**Strain along [100] under uniaxial stress as a control on the density of Ta3S4 (C2/m)**

The task: find the strain along [100] under uniaxial stress at which Ta3S4 (C2/m) has a density of 9.05 g/cm³, within 0.01 g/cm³. We calculate with PBE in the unnamed plane-wave code. The answer has to come from a fixed set of settings, because runs are possible only at -2, -1, 0, +1 and +2 %.

Our first setting is 0 %. It gives 9.09 g/cm³. So far the result is too high. We know that stretching a crystal usually lowers its density. This points us to +1 %, and the run there gives 9.05 g/cm³. With this value inside the tolerance, the search is complete after two runs.